This section seeks, among 8 crystals of space group P6_3/mmc that contain sulfur, one whose maximum zone-centre phonon frequency without LO shift is 397.52 cm⁻¹ within 6.00 cm⁻¹. Each candidate is calculated in turn with LDA in SIESTA 5.4.2. Values of the mean nearest-neighbour distance, known from earlier calculations, are collected below for all candidates.

```
candidate  mean nearest-neighbour distance (Å)
MoS2                                      2.39
InS                                       2.52
TaS2                                      2.44
NaAuS                                     2.65
GaS                                       2.33
NaLiS2                                    2.46
ScInS3                                    2.50
WS2                                       2.39
```

Within crystals of space group P6_3/mmc that contain sulfur, earlier results show that the maximum zone-centre phonon frequency without LO shift is mostly lower where the mean nearest-neighbour distance is larger. This tendency guides the selection.

1. A first calculation for NaAuS yields 189.29 cm⁻¹.
2. To bring the value up, the next candidate is TaS2, whose mean nearest-neighbour distance is smaller at 2.44 Å. The result is 402.93 cm⁻¹.

This crystal is therefore the one that was sought.